### Search among crystals of space group Pm for a given density

Using r2SCAN in VASP 6.6.1, candidates from 12 crystals of space group Pm are calculated one after another until one has a density of 4.2 g/cm³, within 0.3 g/cm³. The table gives the known mean atomic mass for every candidate.

```json
[
  {"candidate": "RhRu3W2Mo2", "mean atomic mass (u)": 121},
  {"candidate": "Ti3WSi2Ge2", "mean atomic mass (u)": 66},
  {"candidate": "AlInAsP", "mean atomic mass (u)": 62},
  {"candidate": "Ta8CN7", "mean atomic mass (u)": 97},
  {"candidate": "Al2Ga2SbAs3", "mean atomic mass (u)": 67},
  {"candidate": "Nb3Pt3Si2GeSn", "mean atomic mass (u)": 111},
  {"candidate": "AlInSbAs", "mean atomic mass (u)": 85},
  {"candidate": "Al6Sb3As2P", "mean atomic mass (u)": 59},
  {"candidate": "Ti3SiO8", "mean atomic mass (u)": 25},
  {"candidate": "ZrNiPt2Ge4", "mean atomic mass (u)": 104},
  {"candidate": "Ga2InAs3", "mean atomic mass (u)": 80},
  {"candidate": "ZrHfTaSi", "mean atomic mass (u)": 120}
]
```

Earlier results show a pattern for crystals of space group Pm. Those with a higher mean atomic mass mostly also have a higher density, which guides the next pick. The search starts with ZrNiPt2Ge4, which gives 10.1 g/cm³. Too high. Next comes Al6Sb3As2P, with a lower mean atomic mass of 59 u, giving 3.8 g/cm³. A linear estimate gives a mean atomic mass of about 62 u. The closest remaining candidate is AlInAsP, at 62 u, with 4.3 g/cm³. That matches the target of 4.2 g/cm³, so this is the crystal sought. The search ends after three runs.